Matching a wanted shear modulus within crystals of three elements

The task is to pick out, from 12 crystals of three elements, one with a shear modulus of 82.58 GPa within 3.00 GPa. The candidates are calculated singly with SevenNet-0 in SevenNet 0.13.0.

From previous calculations we know the mean nearest-neighbour distance for every candidate. Here they are:

| candidate | mean nearest-neighbour distance (Å) |
|---|---|
| YGaN2 (R-3m) | 2.274 |
| HfTiSi4 (Amm2) | 2.548 |
| TaW3Mo3 (Cm) | 2.641 |
| AlGa2N3 (P6_3mc) | 1.933 |
| CoNi2W (Pmmm) | 2.499 |
| YInN2 (Imm2) | 2.363 |
| Ga5SbP4 (I-4m2) | 2.409 |
| ZrMo3N4 (P-3m1) | 2.197 |
| Nb6CN2 (P312) | 2.185 |
| Zn5PbTe6 (P3m1) | 2.716 |
| HfVN2 (P-6m2) | 2.155 |
| Co3NiC2 (Pm) | 1.890 |

Previous calculations on crystals of three elements show a pattern: where the mean nearest-neighbour distance is larger, the shear modulus is mostly lower. This steers our choice.

The first candidate is CoNi2W, and it gives 77.62 GPa. To bring the value up to the target, we chose a crystal with a smaller mean nearest-neighbour distance, namely YInN2 at 2.363 Å. The result is 78.84 GPa. A straight line through the last two results puts the target at a mean nearest-neighbour distance of about 1.946 Å. Of the candidates left, AlGa2N3 comes closest, with 1.933 Å, and it gives 95.21 GPa. Going by a linear estimate from the last two results, the target lies at a mean nearest-neighbour distance of about 2.265 Å. The best match left is YGaN2 at 2.274 Å, giving 31.83 GPa. That is too low, so we moved to a crystal with a smaller mean nearest-neighbour distance: HfVN2, at 2.155 Å. It gives 84.65 GPa. That matches the target of 82.58 GPa, so this crystal is our answer and the search is done.